## Finding the pressure that gives NaH2ClO (Cmcm) the wanted mean nearest-neighbour distance

We want to find the pressure at which NaH2ClO (Cmcm) has a mean nearest-neighbour distance of 1.477 Å, give or take 0.002 Å. To find it, we run PET-OMat-S in UPET 0.3.1. The set of possible runs is limited to 0, 1.5, 3 and 4.5 GPa.

The first run, at 1.5 GPa, gives 1.491 Å.

The value so far is too high. We know that pressure usually brings the atoms closer together, so the next setting should lie on the side that corrects this. That points to 3 GPa, which gives 1.477 Å.

Since this is within the tolerance of the target value, there is no need for another run.